This search looks for a crystal among 11 crystals of space group Imm2 that contain phosphorus whose minimum optical phonon frequency comes to 55.7 cm⁻¹, to within 3.0 cm⁻¹. Each is calculated in turn with PBE in VASP 6.6.1.

For each candidate, bulk modulus is already known from earlier calculations:

```json
[
  {"candidate": "Al2Ga3AsP4", "bulk modulus (GPa)": 76},
  {"candidate": "Nb2AsP", "bulk modulus (GPa)": 175},
  {"candidate": "In5SbAs2P2", "bulk modulus (GPa)": 49},
  {"candidate": "Al3Ga2As2P3", "bulk modulus (GPa)": 74},
  {"candidate": "In3AsP2", "bulk modulus (GPa)": 55},
  {"candidate": "AlGaInP3", "bulk modulus (GPa)": 72},
  {"candidate": "Al3AsP2", "bulk modulus (GPa)": 77},
  {"candidate": "Al3As2P", "bulk modulus (GPa)": 72},
  {"candidate": "Al5P4N", "bulk modulus (GPa)": 92},
  {"candidate": "GaIn4As3P2", "bulk modulus (GPa)": 54},
  {"candidate": "Al5SbAs3P", "bulk modulus (GPa)": 66}
]
```

Guide for the selection: in earlier results for crystals of space group Imm2 that contain phosphorus, bulk moduli and minimum optical phonon frequencies mostly rise together.

First candidate: Al3AsP2. Minimum optical phonon frequency: 111.0 cm⁻¹. This is too high, so a crystal with a lower bulk modulus comes next: In5SbAs2P2, whose bulk modulus is 49 GPa. It gives 39.1 cm⁻¹. Straight-line estimate for bulk modulus: 55 GPa. Of the remaining crystals, In3AsP2 (55 GPa) comes closest. Result 56.0 cm⁻¹. The result is close enough to 55.7 cm⁻¹, so this crystal is the one. Search finished.